Which share of Mg replaced by Zn gives Mg2SnO4 (Pbam) the wanted formation energy

The target is a formation energy of -2.02 eV/atom for Mg2SnO4 (Pbam), with a tolerance of 0.04 eV/atom. The setting varied is share of Mg replaced by Zn. Each run is a PBE calculation in SIESTA. The choice of setting is limited to 0, 25, 50, 75 and 100 %.

The first run, at 50 %, gives -1.84 eV/atom.
This is too high. One run does not show which way to go, so a second run is made at 75 %. It gives -1.66 eV/atom.
By a straight line through the last two results, the target lies at about 25 %. 25 % is the nearest setting that can be used. It gives -2.03 eV/atom.
This lies close enough to the target of -2.02 eV/atom. The search stops after three runs.

Runs, in the order performed:

```
share replaced (%)  formation energy (eV/atom)
50                                       -1.84
75                                       -1.66
25                                       -2.03
```